Finding the pressure at which LuNbO4 (P-4m2) reaches the wanted volume per atom

Using PBE in the unnamed plane-wave code, we search for the pressure at which the volume per atom of LuNbO4 (P-4m2) equals 10.45 Å³ within 0.05 Å³. At present, runs can be done only at 0, 5, 10 and 20 GPa.

The first result, at 0 GPa, is 11.51 Å³. The value so far is too high. Since pressure lowers the volume per atom, the next run used 5 GPa, which gave 11.17 Å³. A straight line through the last two runs reaches the target at about 15.6 GPa. The nearest available setting, 20 GPa, gives 10.43 Å³. The result meets the target of 10.45 Å³ within tolerance, and the search is complete.